Calculations with optB86b-vdW in VASP 6.6.1 are used to find the strain along [001] under uniaxial stress at which ZrHfCN (P2/m) has a volume per atom of 12.125 Å³, within 0.005 Å³. No settings other than -1.5, -1, -0.5 and 0 % can be used for runs.

The search is started at -0.5 %, where 12.194 Å³ is obtained. The value obtained so far is too high. Since stretching a crystal usually gives it more volume, -1 % was run next, and 12.160 Å³ was obtained.

A straight-line estimate through the last two points gives about -1.51 %. The nearest available setting is -1.5 %, and it yields 12.127 Å³. With this, 12.125 Å³ is reached within the tolerance, and no further setting is tried.